# Target elastic constant C13 among crystals that contain indium

Among 10 crystals that contain indium, a crystal with an elastic constant C13 of 27 GPa, within 4 GPa, is sought. Each candidate is calculated in turn with MACE-MPA-0+D3(BJ) using MACE. The formation energy of each candidate is known from earlier calculations and is listed below.

```
candidate   structure  formation energy (eV/atom)
In2CdSnO6       P-3m1                     -1.5582
InSb         wurtzite                     -0.0444
GaInTe2           R3m                     -0.3058
Lu2GaInO6          R3                     -2.8939
In4SbAs2P        P3m1                     -0.1296
In2AsP            R3m                     -0.1760
Sc2Al2InN5        R3m                     -1.2821
YScInN3          P3m1                     -1.2491
AlGaIn3Sb5        R3m                     -0.0489
AlInTe2         P-6m2                     -0.2749
```

As a guide, earlier data on crystals that contain indium show that the elastic constant C13 is mostly lower for those whose formation energy is higher.

For In2AsP, the first candidate, the elastic constant C13 comes out as 41 GPa. With the result too high, the search turns to a higher formation energy. InSb, with -0.0444 eV/atom, gives 25 GPa. The result agrees with the target of 27 GPa within the tolerance. The search ends with this crystal.